Finding the share of S replaced by P that gives YS (rock salt) a target density

Here we search for the share of S replaced by P that brings the density of YS (rock salt) to 4.590 g/cm³ within 0.020 g/cm³, using SevenNet-0 in SevenNet 0.13.0. Only 0, 25, 50, 75 and 100 % can be chosen as settings for a run.

We start at 50 % and obtain 4.540 g/cm³. The result falls short of the target. To see which way to go, we make a second run at 100 %, giving 4.347 g/cm³.

Since the result moved away from the target, we try the other side at 0 %, which gives 4.723 g/cm³. A linear estimate from the last two runs puts the target near 35 %. We run at 25 %, the closest available setting, and get 4.634 g/cm³. No available setting meets the target. The neighbouring settings 25 % and 50 % bracket 4.590 g/cm³, yet neither result is within the tolerance. We keep 25 % as the closest, with 4.634 g/cm³, and note that a straight line between the two results crosses 4.590 g/cm³ at about 37 %.

The table below lists every run described above, in the order in which it was made.

| share replaced (%) | density (g/cm³) |
|---|---|
| 50 | 4.540 |
| 100 | 4.347 |
| 0 | 4.723 |
| 25 | 4.634 |